Using PBEsol in SIESTA 5.4.2, I calculate the band gap of 14 crystals that contain gallium one at a time until one gives 4.68 eV within 0.20 eV. I list below the formation energy of each candidate, as known from earlier calculations.

```
candidate           formation energy (eV/atom)
AlGa2InAsP3 (Imm2)                       -0.35
Zn2Ga3InTe8 (C2)                         -0.29
Al3GaO6 (R3)                             -2.84
Al2GaAg3S6 (P31m)                        -0.68
Na3GaF6 (Fm-3m)                          -2.80
Li2AlGaTe4 (Pc)                          -0.62
GaCu2Bi (P-6m2)                           0.17
ZnGa3N4 (P-43m)                          -0.51
AlGa4InN6 (Cm)                           -0.76
GaIn3As2N2 (Pm)                          -0.12
Al2GaInO6 (R3)                           -2.42
GaInBiAs (Pmm2)                          -0.05
Ga2Sb3As2P3 (R3m)                         0.11
Ga2InAs2N (P3m1)                         -0.05
```

For crystals that contain gallium, a higher formation energy has mostly gone with a smaller band gap in earlier results, and this guided my choice.

Starting with ZnGa3N4, I obtain a band gap of 0.00 eV. That is too low, so I take a crystal with a lower formation energy next: Al3GaO6, with -2.84 eV/atom. It gives 4.74 eV. So this crystal is the one I was looking for, found after two runs.